The aim was to find which of 16 crystals that contain sodium had an effective electron mass of 0.337 mₑ, within 0.060 mₑ. The effective electron mass was calculated for one candidate at a time with LDA in SIESTA 5.4.2. Before these calculations, all structures were relaxed with PBE.

Before the search, the band gap of each candidate was already known from earlier calculations:

```
candidate      structure  band gap (eV)
Na2O                Pnma            1.7
Na4VAlO6            F222            1.6
Na2In2GeS6            Cc            2.1
NaS                P-62m            0.7
NaLiNb2O6             R3            3.1
Na2Li2B2O5            P1            3.9
NaZnHCl2            Pmmm            2.2
Na6TaNbO16            C2            2.4
Na4B2O5             C2/c            3.5
NaLi7O4             R-3m            2.2
NaLiTaNbO6            R3            3.1
NaLiSe      half-Heusler            2.4
NaLiCu2Te2         P-3m1            0.7
Na2TaAsO6            R-3            2.1
NaLiTa2O6             R3            3.1
NaLiAg2Te2         P-3m1            0.4
```

Candidates were chosen using a trend seen in earlier results for crystals that contain sodium, where a larger band gap mostly came with a larger effective electron mass. NaLiNb2O6 was taken as the first candidate. Its effective electron mass was 1.411 mₑ. Being too high, this pointed to a crystal with a smaller band gap. The choice was Na2O, with 1.7 eV, and it gave 0.277 mₑ. This was the crystal that had been looked for, and the search ended after two runs.